## Finding the biaxial strain in the (100) plane at which BaSrBi (Imm2) reaches a chosen volume per atom

Calculations with PBE in GPAW 26.7.0 are used to find out which biaxial strain in the (100) plane brings the volume per atom of BaSrBi (Imm2) to 42.57 Å³, to within 0.10 Å³. Calculations can only be carried out at the following settings: -3.6, -2.4, -1.2 and 0 %.

At 0 %, the first calculation gives 43.33 Å³. The current result is too high. From physics it is known that stretching a crystal usually gives it more volume. Following this, the next run used −2.4 % and gave 41.82 Å³. A straight line through the last two runs reaches the target at about −1.2 %. The nearest setting available is −1.2 %, which gives 42.57 Å³. This is within the tolerance of the target, so the search ends here.